The task is to find, among 13 crystals of space group C222, one with a formation energy of -3.42 eV/atom ± 0.10 eV/atom. The candidates are calculated one after another with MACE-MPA-0+D3(BJ) in MACE 0.3.16. The table below gives the volume per atom of every candidate, taken from earlier calculations.

\begin{tabular}{lr}
\hline
candidate & volume per atom (Å³) \\
\hline
Zr3GeO8 & 13.70 \\
Hf2SnO6 & 24.40 \\
Zr2HfTiS8 & 21.57 \\
Hf2GeO6 & 21.93 \\
Zr2GeO6 & 22.80 \\
W2MoSi6 & 13.10 \\
Zr2HfSnO8 & 14.41 \\
ZrSi2O6 & 17.25 \\
Ti2GeO6 & 18.93 \\
Zr2HfSiO8 & 12.89 \\
Zr3TiO8 & 13.97 \\
Al6Sb4AsP & 26.06 \\
Y2TaNbO8 & 15.05 \\
\hline
\end{tabular}

For crystals of space group C222, earlier results indicate that a larger volume per atom mostly goes with a higher formation energy. The search uses this relation.

1. The first candidate is Ti2GeO6. Its formation energy comes out as -2.66 eV/atom.
2. Since the value exceeds the target, we turn to a crystal with a smaller volume per atom, Y2TaNbO8 (15.05 Å³). Its result is -3.28 eV/atom.
3. Linear estimate from the last two results: the target should lie at a volume per atom near 14.17 Å³. The closest remaining candidate is Zr3TiO8, with 13.97 Å³. Its result is -3.42 eV/atom.

Its result lies within the tolerance, so this is the crystal that was looked for.